Finding the pressure that gives Li2HfPbSe4 (Pmm2) a chosen volume per atom

The question here is at which pressure the volume per atom of Li2HfPbSe4 (Pmm2) reaches 21.33 Å³, to within 0.07 Å³. We answer it with LDA calculations in SIESTA. Keep in mind that the search is limited to the settings 0, 1, 2 and 3 GPa, because runs can only be carried out at these.

We begin at 0 GPa and obtain 22.32 Å³.
The result so far is too high. Since pressure lowers the volume per atom, the next setting should lie on the side that corrects this, so we ran 1 GPa, which gave 21.79 Å³.
Drawing a straight line through the last two results, we expect the target near 1.9 GPa. We take the closest setting we can, 2 GPa, and get 21.31 Å³.
This meets the target within the tolerance, and the search stops here. All together, three runs were made.